Among 11 crystals that contain indium, one with a formation energy of -1.70 eV/atom is sought, within 0.07 eV/atom. The candidates are calculated one by one with r2SCAN in the unnamed plane-wave code.

Previously calculated values of the volume per atom are shown below. Each row is one candidate.

| candidate | structure | volume per atom (Å³) |
|---|---|---|
| In2Pd | P4/mmm | 21.282 |
| Sc4InN5 | R-3m | 11.628 |
| AlInO3 | R3c | 10.173 |
| ZnIn2SnO6 | P-6m2 | 12.677 |
| ZnIn2 | fluorite | 23.321 |
| GaIn2B3P3N3 | P31m | 13.154 |
| AlInAs2 | P-6m2 | 24.974 |
| InCu2Au | P4/mmm | 15.324 |
| InCuAg2 | P-6m2 | 17.501 |
| Sc4In3N7 | C2/m | 11.923 |
| Sc2InCo | P4/mmm | 19.080 |

The choice of candidate relies on earlier results for crystals that contain indium. In those results, the formation energy is mostly higher where the volume per atom is larger. Candidate one is Sc4In3N7. Its calculated formation energy is -1.19 eV/atom. This lies above the target. Next is AlInO3, whose volume per atom is smaller, at 10.173 Å³. Its result is -2.52 eV/atom. A linear estimate from the last two results points to a volume per atom near 11.252 Å³. The closest remaining candidate is Sc4InN5 (11.628 Å³). Its result is -1.73 eV/atom. The result is within the tolerance of the target. This crystal is the answer, found after three runs.